Co4Pd (Cmcm): choosing the strain along [100] under uniaxial stress to reach a target uniaxial stress

This section describes a search: at which strain along [100] under uniaxial stress does the uniaxial stress of Co4Pd (Cmcm) come to -4.22 GPa, within 0.30 GPa? The calculations were done with SevenNet-l3i5, using SevenNet 0.13.0. The choice is limited to -3, -1.5, +1.5 and +3 %. Runs at other settings are not possible.

The first run, at +1.5 %, gives 1.17 GPa. The result so far is too high, and more stretching needs more tensile stress. On that basis the search continues with -3 %, which returns -4.35 GPa. Since this is within the tolerance, we stop here. If we interpolate between the runs, the setting for exactly -4.22 GPa comes out at about -2.89 %.